We want to know at which biaxial strain in the (010) plane the volume per atom of W3MoS8 (Pmm2) comes to 16.3 Å³, allowing a deviation of 0.1 Å³. Calculations with PBE+D3(BJ) in VASP give the answer. The set of allowed settings is limited to -3.6, -2.4, -1.2 and 0 %.

As a starting point, we take 0 %. The result is 17.4 Å³. At this point the value is too high. It is known that stretching a crystal usually gives it more volume, so the search moves to -2.4 %. The result there is 16.7 Å³.

A linear estimate from the last two runs puts the target near -3.8 %. The nearest setting we can use is -3.6 %. It gives 16.4 Å³. Since this is close enough to 16.3 Å³, the search is complete.